The question was at which biaxial strain in the (010) plane the band gap of ZrWBi2O8 (C2) would reach 1.903 eV, within 0.010 eV, and we answered it with PBEsol calculations in Quantum ESPRESSO. Only the settings -2.4, -1.2, 0, +1.2 and +2.4 % are admissible for the calculations.

The first run, at 0 %, gave 2.044 eV. The value so far was too high. One point could not tell us the direction, so a second run at +1.2 % was needed, and it gave 2.109 eV. Going by a straight line through the two latest results, the target sat at roughly -2.6 %. The closest setting on offer was -2.4 %, which came out at 1.908 eV. This was close enough to 1.903 eV, so no further runs were needed.